Mg3ZnS4 (P-6m2): electron affinity against thickness of a film with (11-20) faces

At what thickness of a film with (11-20) faces does the electron affinity of Mg3ZnS4 (P-6m2) reach 3.345 eV, within 0.009 eV? To be settled by PBEsol calculations in GPAW 26.7.0. Possible settings for the runs: 4.2, 6.3, 8.4 and 10.6 Å only.

Began at 8.4 Å and got 3.500 eV.

Since the value is too high and one run cannot show the trend, a run at 4.2 Å follows. It gives 3.348 eV. The run at 4.2 Å, with 3.348 eV, is close enough to 3.345 eV. Total: two runs.